Ni2PdRuGe4 (Pm): adjusting the biaxial strain in the (001) plane to obtain a set density

For Ni2PdRuGe4 (Pm), the biaxial strain in the (001) plane was varied to bring the density to 8.56 g/cm³, within 0.01 g/cm³. Each run was a MACE-MPA-0 calculation in MACE. Calculations could be done only for the settings 0, +0.5, +1 and +1.5 %, and no values between or beyond these were available.

At +1 %, the first calculation gave 8.52 g/cm³.

At this point the value was too low. From physics, stretching a crystal usually lowers its density. Following this, +0.5 % was run next and gave 8.55 g/cm³. This result was close enough to the target of 8.56 g/cm³, and the search was stopped after two runs.